# Adjusting biaxial strain in the (0001) plane to reach a given minimum direct gap in AlN (wurtzite)

Goal: a minimum direct gap of 5.70 eV for AlN (wurtzite), within 0.04 eV, set by biaxial strain in the (0001) plane. All runs are HSE06 calculations in VASP. The calculations used structures previously relaxed with PBEsol. The available settings are limited to -2, -1, 0, +1 and +2 %. No other values can be run.

The search begins at 0 %, with a result of 5.49 eV. This is too low, and one run does not show which direction raises it. A second run at -1 % gives 5.70 eV. That meets the target within the tolerance. The search stops here after two runs.